### Finding a crystal with a wanted bulk modulus among crystals of space group Cm that contain phosphorus

We want to find, among 12 crystals of space group Cm that contain phosphorus, one with a bulk modulus of 52.6 GPa give or take 2.0 GPa. Each candidate is calculated in turn using VASP 6.6.1 with PBE.

Each candidate's formation energy is known from previous calculations and is listed below.

| candidate | formation energy (eV/atom) |
|---|---|
| Nb2AsP3 | -0.667 |
| Ga5InP6 | -0.368 |
| Al4Sb2AsP | -0.322 |
| Al3GaSbAs2P | -0.369 |
| Al6Sb5P | -0.219 |
| Ga4SbAs2P | -0.282 |
| AlGa3SbAs2P | -0.308 |
| Al2SbP | -0.345 |
| Al4As3P | -0.518 |
| AlGaIn2AsP3 | -0.345 |
| AlGa2P2N | -0.439 |
| Al6Sb3As2P | -0.295 |

Among crystals of space group Cm that contain phosphorus, a higher formation energy has mostly gone with a lower bulk modulus in earlier results, and the search uses this to choose candidates.

To begin, we calculate AlGa3SbAs2P and obtain 60.4 GPa.

Too high, so we pick a candidate with a higher formation energy. Ga4SbAs2P has -0.282 eV/atom and gives 58.5 GPa.

Above target. Going to a higher formation energy, we calculate Al6Sb5P (-0.219 eV/atom) and get 53.5 GPa.

The result lies within the tolerance, which makes this crystal the answer.